## A target maximum zone-centre phonon frequency without LO shift among crystals that contain antimony

The aim is to find, among 12 crystals that contain antimony, a crystal whose maximum zone-centre phonon frequency without LO shift is 308.15 cm⁻¹ within 6.00 cm⁻¹. Each candidate is calculated in turn with MACE-MPA-0+D3(BJ) in MACE.

From earlier calculations, the bulk modulus of every candidate is already known.

```
candidate          bulk modulus (GPa)
BiSb3Se6 (Cm)                   36.13
AlGa4Sb5 (I-4m2)                55.80
Al2Ga2InSb5 (R3m)               53.42
InCdSbS (R3m)                   47.50
Al7Sb3As4 (R3m)                 73.15
ScSb3Te5S (R3m)                 36.01
In6SbAs2P3 (Cm)                 61.57
Al6SbAs5 (P3m1)                 84.18
InAlSb2 (P-4m2)                 51.62
AlGaIn3Sb5 (R3m)                47.75
SbAsI3Cl3 (P3)                   6.45
Sb2Te2Se (P-1)                  33.96
```

Earlier results for crystals that contain antimony link bulk modulus and maximum zone-centre phonon frequency without LO shift: where the bulk modulus is higher, the maximum zone-centre phonon frequency without LO shift is mostly higher. This rule guides the search.

First up is InCdSbS, with a result of 268.57 cm⁻¹.

The value falls short, so the next candidate has a higher bulk modulus: In6SbAs2P3 (61.57 GPa), giving 323.21 cm⁻¹.

By a straight line through the last two results, the target lies at a bulk modulus of roughly 57.69 GPa. Next is AlGa4Sb5 (55.80 GPa), with a result of 304.66 cm⁻¹.

This crystal meets the target within the tolerance, which ends the search.